For MgTe (wurtzite), the biaxial strain in the (0001) plane giving a mean nearest-neighbour distance of 2.8547 Å within 0.0008 Å is searched for, using revPBE as implemented in SIESTA. The settings considered here are restricted to -1, -0.5, 0, +0.5 and +1 %.

A first calculation at 0 % gives 2.8483 Å. It is known that stretching a crystal usually moves its atoms apart. With the current value too low, the calculation was therefore repeated at +0.5 %, which yielded 2.8550 Å.

The target of 2.8547 Å is thus reached at +0.5 %, with 2.8550 Å. An exact value of 2.8547 Å would correspond, by interpolation between the runs, to roughly +0.478 %.